We want to know at which pressure the mean nearest-neighbour distance of Si4Ge4Sn3C3 (R3m) comes to 2.1900 Å, allowing a deviation of 0.0010 Å. Calculations with r2SCAN+rVV10 in the unnamed code give the answer. Calculations are available at 0, 2, 4 and 6 GPa and at no other settings.

We start at 0 GPa. This gives 2.2082 Å. We know that pressure usually brings the atoms closer together. With the current value too high, this points to 4 GPa as the next setting, which gives 2.1894 Å. That is close enough to 2.1900 Å, and no further runs are needed. An interpolation between the runs places the exact value of 2.1900 Å near 3.87 GPa.